At what pressure does MnNi (CsCl type) have a maximum atomic spin moment of 3.620 μB, within 0.007 μB? rSCAN runs in VASP are used to find out. Before these calculations, all structures had been relaxed with PBEsol. Runs are possible only at 0, 5, 10, 15 and 20 GPa.

At 10 GPa, the first result is 3.693 μB. The value exceeds the target. To find the direction, a second run is made at 15 GPa. Result: 3.665 μB.

From the last two runs, a linear estimate gives roughly 23.0 GPa. 20 GPa is the nearest setting on offer, and it yields 3.624 μB. This lies within the tolerance. Done in three runs.